At which strain along [1-100] under uniaxial stress does the minimum direct gap of Zn2SeS (R3m) come to 2.26 eV, within 0.01 eV? Calculations with HSE06@PBE in GPAW are used to answer this. All calculations start from structures previously relaxed with PBE. Runs are possible at 0, +0.75, +1.5 and +2.25 % only, so the answer has to be one of these settings.

A first run is made at 0 % and gives 2.37 eV. With the first setting already at the limit of the range and its result too high, every remaining candidate lies on one side. Next in line is +1.5 %, with a result of 2.30 eV. A straight line through the last two runs reaches the target at about +2.36 %. The nearest available setting is +2.25 %, which gives 2.26 eV. Here the target of 2.26 eV is met within the tolerance, after three runs in total.

Below, the runs are collected in the order in which they were performed.

| strain (%) | minimum direct gap (eV) |
|---|---|
| 0 | 2.37 |
| 1.5 | 2.30 |
| 2.25 | 2.26 |